## Finding the share of S replaced by Te that gives TiSeS (single layer) a target density of states near the Fermi level

The task is to find the share of S replaced by Te at which TiSeS (single layer) has a density of states near the Fermi level of 0.42 states/eV per atom, within 0.01 states/eV per atom. Calculations with LDA in GPAW provide the answer. For this task, you pick your runs from 0, 33.3, 66.7 and 100 % and from nothing else.

You start at 100 % and obtain 0.45 states/eV per atom.

The first value is too high, and the setting behind it already lies at the edge of the range. The remaining candidates all lie on one side, and 66.7 % comes next. It yields 0.42 states/eV per atom.

With this result the search is complete.